## A crystal with the wanted minimum direct gap among crystals that contain indium

We looked for a crystal with a minimum direct gap of 2.600 eV, give or take 0.080 eV, among 14 crystals that contain indium. Candidates were calculated one by one with PBE+D3 in GPAW. The crystal structures were relaxed with PBEsol before these calculations. The table below gives the known mean atomic mass of each candidate.

| candidate | mean atomic mass (u) |
|---|---|
| AlIn3As2P2 (Pm) | 72.9 |
| GaInP2 (R3m) | 61.6 |
| AlGaInP3 (P3m1) | 50.7 |
| InAlN2 (Cm) | 42.5 |
| AlGaInSb3 (Cm) | 96.1 |
| In2SiGeO7 (Cm) | 40.2 |
| InAlSb2 (P3m1) | 96.3 |
| NaInS2 (Pna2_1) | 50.5 |
| Al5In2Sb5P2 (Cm) | 73.9 |
| GaInN2 (Pmc2_1) | 53.1 |
| GaInP2 (P3m1) | 61.6 |
| Al2GaIn3As3P3 (Cm) | 65.5 |
| GaIn2P3 (P3m1) | 65.4 |
| LiInS2 (Pna2_1) | 46.5 |

In earlier results for crystals that contain indium, the ones with a higher mean atomic mass have mostly had a smaller minimum direct gap. We use this to pick the next candidate.

We start with NaInS2, which gives 2.188 eV. The result is below the target, so the next candidate should have a lower mean atomic mass. In2SiGeO7, with 40.2 u, comes out at 2.584 eV. So this is the crystal we were looking for.